Target: minimum direct gap of 0.356 eV for Ga2In2Sb3As (Pm), within 0.006 eV. Setting to vary: biaxial strain in the (100) plane. Calculations with HSE06 in VASP. Crystal structures: relaxed with r2SCAN first. The values here were calculated on those. Settings are limited to -3, -2, -1 and 0 %. Other values cannot be run.

Initial setting 0 %. Got 0.246 eV. Too low at the first run, which sat at the edge of the settings. So we can only go one way. The next run uses −2 %. Result: 0.340 eV.

Step helped, but too small. Continued to −3 %. Value: 0.357 eV. Close enough to 0.356 eV. Search done after three runs.